Dependence of the net spin moment per atom of Mn2Co4GeSb (R-3m) on biaxial strain in the (0001) plane

Target: net spin moment per atom of Mn2Co4GeSb (R-3m) equal to 1.34 μB (tolerance 0.01 μB). Varied: biaxial strain in the (0001) plane. Method: PBEsol, FLEUR. The calculations use structures previously relaxed with LDA. The data set contains runs at -3, -2, -1 and 0 % and at no other settings.

The first run, at -2 %, gives 1.31 μB.
Below target, direction unknown. Next run at -3 %: 1.27 μB.
The last two runs, joined by a straight line, give an estimate of -1.2 %. At -1 %, the nearest setting available, the result is 1.34 μB.
That lies within the tolerance, so no further runs are made.